The aim is to find, among 9 crystals that contain oxygen, one with an effective hole mass of 2.1 mₑ, within 0.1 mₑ. Candidates are calculated one after the other with LDA in VASP 6.6.1. Earlier calculations give the band gap of each candidate:

```
candidate	structure	band gap (eV)
Sr2TaBiO6	R-3	2.2
B3AsO6	C2	4.6
RbKSn2O3	R-3m	0.8
NaLiTa2O6	Cmmm	2.3
LaYSc2O6	Cm	3.2
LaScAlBiO6	R3	2.9
AlInO3	P6_3/mmc	2.5
Mg2SO	I-42d	1.1
Mg2ZnCd3O6	Cm	0.6
```

Earlier results for crystals that contain oxygen show that those with a larger band gap mostly have a larger effective hole mass. This guides the choice of candidates.

Run 1: AlInO3, with an effective hole mass of 1.4 mₑ.

This is too low, so the next candidate has a larger band gap: LaYSc2O6, with 3.2 eV. It gives 1.8 mₑ.

Too low. A crystal with a larger band gap is chosen, B3AsO6 (4.6 eV), and gives 2.9 mₑ.

No match was found in this search. Based on the computed values and the rule used to pick candidates, the crystal sought should have its band gap between 3.2 eV and 4.6 eV. The untried candidates all lie outside this range. LaYSc2O6 came closest, with 1.8 mₑ.